The target was an ionisation energy of 4.43 eV, within 0.03 eV, and the candidates were 13 films that contain antimony. I calculated them one at a time with r2SCAN in GPAW 26.7.0. The table below lists the band gap of each candidate, taken from earlier calculations.

```
candidate        crystal structure    film  band gap (eV)
KSb2(010)                     C2/m   8.4 Å          0.448
Al2GaSb3(11-20)               P3m1   8.7 Å          0.992
NaSbO3(100)                   Pnma   8.2 Å          1.595
GaIn2SbAs2(010)               Imm2  12.9 Å          0.844
AlSb(11-20)               wurtzite  13.0 Å          1.360
Ga2InSbAs2(100)               Imm2   4.2 Å          1.580
AlGa2Sb2As(100)               Imm2   8.6 Å          0.770
GaIn2Sb3(010)                 Imm2   6.8 Å          0.234
B3Sb2As(100)                  Imm2   7.2 Å          0.563
AlBSb2(11-20)                  R3m   8.0 Å          0.600
TiCoSb(110)           half-Heusler   8.3 Å          0.328
AlGaSbAs(11-20)                R3m   8.3 Å          1.150
BSb(110)               zinc blende   9.2 Å          0.320
```

Among films that contain antimony, earlier results showed band gap and ionisation energy mostly rising together: a larger band gap usually meant a higher ionisation energy. This guided the choice.

First I calculated Ga2InSbAs2(100). Its ionisation energy was 5.27 eV. The result was above the target, so the next candidate needed a smaller band gap. I chose GaIn2SbAs2(010) (0.844 eV), which gave 4.76 eV. Joining the last two results with a straight line gave about 0.368 eV for the band gap needed. I picked TiCoSb(110) (0.328 eV), the nearest one left, and got 4.42 eV. The result was within the tolerance, so the search among the crystals ended here after three runs.